Among 10 crystals of four elements, a crystal with a band gap of 1.84 eV, within 0.07 eV, was sought. Candidates were calculated one after another using WC+SOC in GPAW. Structural relaxation had been done earlier with r2SCAN, and those structures were used as input. Values of mean atomic mass, available in advance for all candidates, are listed here.

| candidate | structure | mean atomic mass (u) |
|---|---|---|
| ZrTiSi2Ge2 | F222 | 56.8 |
| Zn2BeSeS2 | P3m1 | 47.1 |
| AlB2SbP2 | P3m1 | 38.7 |
| HfTi2MoC4 | C2/m | 52.3 |
| ZrTi2TaSi4 | Pmmm | 60.0 |
| In4TeSe2S | Fmm2 | 97.1 |
| Ga5InAs5P | Cm | 72.4 |
| MgZn2SeS2 | P3m1 | 49.7 |
| Ba2Cu2AsP | P-6m2 | 84.6 |
| SrTiAl2O6 | R32 | 28.5 |

For crystals of four elements, earlier results indicated that band gap mostly fell as mean atomic mass rose, with a higher mean atomic mass giving a smaller band gap. Candidates were chosen accordingly.

The search began with Ga5InAs5P, whose band gap came out as 0.25 eV. The result was below the target, so the next candidate had a lower mean atomic mass. This was SrTiAl2O6 (28.5 u), which gave 1.88 eV. This crystal was within the tolerance of the target, and the search ended after two runs.